### Finding a wanted minimum direct gap among crystals that contain tellurium

Here we go through 14 crystals that contain tellurium, calculating the minimum direct gap of one at a time with HSEsol in VASP, until one reaches 2.599 eV within 0.090 eV. Structure relaxation had been done separately, with r2SCAN.

Below, each candidate is shown with its mean atomic mass, which is known beforehand.

| candidate | structure | mean atomic mass (u) |
|---|---|---|
| CdPb2Te3 | P-3m1 | 151.60 |
| ZnHgTeSe | R3m | 118.14 |
| Ge3Te2Se | I4/mmm | 92.01 |
| Ge4SnTe2Se3 | I4mm | 90.13 |
| Ag2HgSiTe4 | I-42m | 119.35 |
| CdCu2SnTe4 | I-42m | 108.58 |
| GaIn3Te4 | I422 | 115.57 |
| Ge2BiSbTe5 | Cm | 123.78 |
| MgTe | NiAs type | 75.95 |
| MgPb2TeO6 | Fm-3m | 66.23 |
| MgZn5Te5S | P3m1 | 85.11 |
| Pb5Te2SeS2 | I4mm | 143.43 |
| Sc2CdTe4 | I-4 | 101.82 |
| Cd7Te5SeS | Cm | 109.71 |

For crystals that contain tellurium, earlier results suggest that as the mean atomic mass rises, the minimum direct gap tends to fall. That helps in choosing which candidate to try.

The first candidate is MgZn5Te5S, and its minimum direct gap comes out as 1.444 eV. This is too low, so we go to a crystal with a lower mean atomic mass: MgPb2TeO6, whose mean atomic mass is 66.23 u. It gives 4.130 eV. A linear estimate from the last two results places the target near a mean atomic mass of 76.99 u. The closest remaining candidate is MgTe, with 75.95 u. It gives 2.649 eV. This crystal is the one we were looking for.